Using LDA in GPAW, I calculate the volume per atom of 10 crystals that contain titanium one by one until one comes to 13.1 Å³, within 0.2 Å³.

I list the known mean atomic mass for each candidate here.

\begin{tabular}{lrr}
\hline
candidate & structure & mean atomic mass (u) \\
\hline
TiTaGe2 & Amm2 & 93.5 \\
TiCo6Si2Ge4 & P-6m2 & 57.6 \\
TiO2 & P4\_2/mnm & 26.6 \\
TiSnO4 & I-4m2 & 38.4 \\
ZrHfTi2O8 & C222 & 41.1 \\
Ti3TaSi2Ge2 & Pmmm & 65.7 \\
Hf3Ti2SiC6 & P31m & 60.9 \\
Ti2SiGe3 & P3m1 & 57.0 \\
TiAlIrW & F-43m & 112.7 \\
Ti3InC & Pm-3m & 54.1 \\
\hline
\end{tabular}

For crystals that contain titanium, a higher mean atomic mass has mostly gone with a larger volume per atom in earlier results, and this guides my choice. For TiO2, the first candidate, I get a volume per atom of 10.1 Å³. Since the value is too low, I move to TiCo6Si2Ge4, whose mean atomic mass is higher at 57.6 u. The result is 11.8 Å³. This is too low, so I take a crystal with a higher mean atomic mass next: Ti3TaSi2Ge2, whose mean atomic mass is 65.7 u. It gives 14.8 Å³. I draw a straight line through the last two points and read off a mean atomic mass of about 61.1 u. Among those left, Hf3Ti2SiC6 (60.9 u) is nearest, and I get 12.8 Å³. At this point I have to report that the search found nothing. From the rule I followed and the results collected, the mean atomic mass of the wanted crystal should lie between 60.9 u and 65.7 u. No candidate still on my list has a mean atomic mass in that range. For comparison, the closest result was Hf3Ti2SiC6's, 12.8 Å³.